The question addressed here is what pressure gives AlCuO2 (R-3m) a band gap of 1.99 eV, within 0.01 eV. It is answered by a sequence of revPBE calculations in FLEUR MaX-R8.1. The crystal structures had been relaxed with PBEsol before these calculations were performed. Calculations are available only at the following settings: 0, 2, 4, 6 and 8 GPa.

A first calculation at 8 GPa returns 2.10 eV. At the extreme setting used first, the value was too high. This leaves only the settings on one side to be tried. The run at 4 GPa gives 2.04 eV.

A straight line through the last two runs reaches the target at about 0.7 GPa. The nearest available setting is 0 GPa, which gives 1.96 eV. Linear estimation from the two latest results suggests a setting of about 1.5 GPa. The nearest one available, 2 GPa, returns 2.00 eV. The deviation from the target is within the tolerance, and the search stops here.